This search uses HSE06 in VASP to find the thickness of a film with (111) faces at which Li2Se (antifluorite) reaches an ionisation energy of 5.165 eV within 0.006 eV. Keep in mind that a different method, PBEsol, was used to relax the crystal structures before these calculations were done. The calculations can only be run at the following settings: 6.9, 10.3, 13.7 and 17.2 Å.

The first run, at 6.9 Å, gives 5.277 eV. We started at the edge of the range of settings. That result was too high, which left only the settings on one side as candidates. Of these, 13.7 Å came next, with a result of 5.178 eV. We are closer but not there yet. Continuing in the same direction to 17.2 Å, we find 5.162 eV. This result meets the target within the tolerance, so we stopped the search at this point.